The search is for a crystal among 8 crystals of space group Cmcm whose maximum zone-centre phonon frequency without LO shift is 383.2 cm⁻¹ within 10.0 cm⁻¹. Calculations with PBEsol in the unnamed plane-wave code are done for one candidate at a time. Values of mean nearest-neighbour distance known from earlier calculations are listed below for each candidate:

```
candidate  mean nearest-neighbour distance (Å)
InPbI3                                    3.23
TaB                                       2.13
NbSi2                                     2.51
YbSi                                      2.68
Nb3Mo                                     2.77
SrPtS2O                                   2.37
VB                                        2.00
NbB                                       2.14
```

Earlier results for crystals of space group Cmcm indicate that those with a larger mean nearest-neighbour distance mostly have a lower maximum zone-centre phonon frequency without LO shift, and the choice was guided by this.

A first calculation for VB yields 799.7 cm⁻¹. To bring the result down, Nb3Mo was tried, having a larger mean nearest-neighbour distance of 2.77 Å. It gives 248.1 cm⁻¹. A linear estimate from the last two results places the target near a mean nearest-neighbour distance of 2.58 Å. The closest remaining candidate is NbSi2, at 2.51 Å, which gives 444.0 cm⁻¹. From a straight line through the two most recent results, a mean nearest-neighbour distance of about 2.59 Å is expected to meet the target. YbSi, with 2.68 Å, is nearest among those left and yields 377.2 cm⁻¹. This crystal meets the tolerance and is the one that was looked for.